Finding the pressure at which MgF2 (fluorite) reaches a target band gap

At which pressure does MgF2 (fluorite) attain a band gap of 6.2 eV within 0.1 eV? I address this question with PBEsol in ABINIT. For this question I was limited to 0, 4, 8 and 16 GPa.

The initial run at 4 GPa gives a value of 6.4 eV. The value lies above the target. With only one point I cannot tell the direction, so I try 16 GPa next and obtain 7.0 eV.

A straight line through the last two runs reaches the target at about 0.0 GPa. The nearest available setting is 0 GPa, which gives 6.2 eV. This is close enough to 6.2 eV to meet the tolerance, and I stopped there.